Share of Sb replaced by P as a means of setting the lattice parameter a of AlSb (zinc blende)

At which share of Sb replaced by P does the lattice parameter a of AlSb (zinc blende) come to 6.1490 Å, to within 0.0300 Å? Calculations with PET-OMAD-S in UPET are used to answer this. Calculations are available only at the following settings: 0, 25, 50, 75 and 100 %.

Starting at 50 %, the value obtained is 5.8031 Å. As the result falls short of the target and the direction of change is not yet known, a further run follows at 25 %, giving 5.9763 Å. A straight line through the last two runs reaches the target at about 0 %. The nearest available setting is 0 %, which gives 6.1553 Å. This is close enough to the target of 6.1490 Å to satisfy the tolerance. The search therefore ends, having required three runs.